This page records a search among 13 crystals of space group Fm-3m for a minimum direct gap of 3.88 eV (tolerance 0.10 eV). Each candidate was calculated individually with SCAN as implemented in VASP 6.6.1. The table below gives, for each candidate, the formation energy obtained in earlier calculations.

```
candidate  formation energy (eV/atom)
SrCaZr2O6                      -3.561
Rb2PbCl6                       -1.540
Ba2ZrHfO6                      -3.732
Rb3Bi                          -0.413
SrHf2PbO6                      -3.277
ScTaSn2O6                      -2.433
ZrHfPb2O6                      -2.774
Ba2HfTiO6                      -3.625
LaTaSn2O6                      -2.225
SrCaHf2O6                      -3.666
SrCaSn2O6                      -2.451
Rb2ZrCl6                       -2.283
SrCaTi2O6                      -3.508
```

Within crystals of space group Fm-3m, the formation energy and the minimum direct gap have mostly moved in opposite directions in earlier results, those with a higher formation energy having a smaller minimum direct gap. The next candidate is chosen accordingly. Starting with SrCaTi2O6, the result is 2.28 eV. To raise the result, a candidate with a lower formation energy is needed. Ba2ZrHfO6, at -3.732 eV/atom, gives 3.89 eV. This is the crystal that was looked for, and the search concludes after two runs.